Selecting from single layers that contain sulfur by minimum direct gap

This search goes through 10 single layers that contain sulfur to find a minimum direct gap of 2.020 eV, within 0.060 eV. One candidate is calculated at a time, using r2SCAN in VASP 6.6.1. Earlier calculations give the mean nearest-neighbour distance for each candidate, as listed below.

```json
[
  {"candidate": "Pt2Se3S", "mean nearest-neighbour distance (Å)": 2.46},
  {"candidate": "SnBiSbS4", "mean nearest-neighbour distance (Å)": 2.77},
  {"candidate": "HfSn2Se3S3", "mean nearest-neighbour distance (Å)": 2.59},
  {"candidate": "Hf3Te2Se3S", "mean nearest-neighbour distance (Å)": 2.67},
  {"candidate": "Al6Te3SeS2", "mean nearest-neighbour distance (Å)": 2.45},
  {"candidate": "Ga2SeS", "mean nearest-neighbour distance (Å)": 2.40},
  {"candidate": "Hf3TeSeS4", "mean nearest-neighbour distance (Å)": 2.59},
  {"candidate": "TiSn2S6", "mean nearest-neighbour distance (Å)": 2.49},
  {"candidate": "CdSnS2", "mean nearest-neighbour distance (Å)": 2.50},
  {"candidate": "Sc2Pb2S5", "mean nearest-neighbour distance (Å)": 2.71}
]
```

Earlier results for single layers that contain sulfur show that those with a larger mean nearest-neighbour distance mostly have a smaller minimum direct gap. This guides the choice of the next candidate.

The first candidate is HfSn2Se3S3. Its minimum direct gap comes out as 1.253 eV. The result is below the target. A crystal with a smaller mean nearest-neighbour distance is next, Al6Te3SeS2 at 2.45 Å, and it gives 2.008 eV. This crystal meets the target, which ends the search after two runs.